We seek the biaxial strain in the (001) plane at which CuO (P4_2/mmc) has a mean nearest-neighbour distance of 1.948 Å, to within 0.001 Å, and determine it with vdW-DF-cx calculations in SIESTA. For this question the available settings are -1.5, 0, +1.5 and +3 %, and the answer must be drawn from among them.

A first calculation at 0 % yields 1.942 Å.

The value so far is too low. Since stretching a crystal usually moves its atoms apart, the next setting lies on the side that corrects this, and it is +1.5 %. It gives 1.948 Å.

The target of 1.948 Å is thus met within the tolerance, and the search ends.